This section locates the biaxial strain in the (0001) plane at which the calculated electronic permittivity of GaAlN2 (P3m1) equals 4.743, within 0.009. All runs use r2SCAN in the unnamed plane-wave code. The structures used here were obtained from an earlier relaxation with PBEsol. Calculations are available only at -3, -1.5, 0, +1.5 and +3 %.

A first calculation at 0 % returns 4.767. With the result above the target and only one point available, a run at -3 % tests the direction. It returns 4.692. From a straight line through the last two runs, the target lies near -1.0 %. Running at the nearest setting, -1.5 %, yields 4.721. The target of 4.743 is bracketed by the neighbouring settings -1.5 % and 0 %, and no setting lies in between. Of the two, -1.5 % comes closer with 4.721, still outside the tolerance. Linear interpolation suggests about -0.8 %.